For ZnO (wurtzite), the goal is a minimum optical phonon frequency of 81.13 cm⁻¹ within 0.70 cm⁻¹, and the pressure that gives it is sought through PBEsol calculations in VASP. The available settings were limited to 0, 2, 4, 6 and 8 GPa.

At 6 GPa, the first run yields 85.33 cm⁻¹.

This is too high, and one run does not show which way to go, so a second run is made at 8 GPa. It gives 80.78 cm⁻¹.

That result lies close enough to 81.13 cm⁻¹, so no further run is needed.

Exactly 81.13 cm⁻¹ would, by interpolation between the runs, correspond to about 7.85 GPa.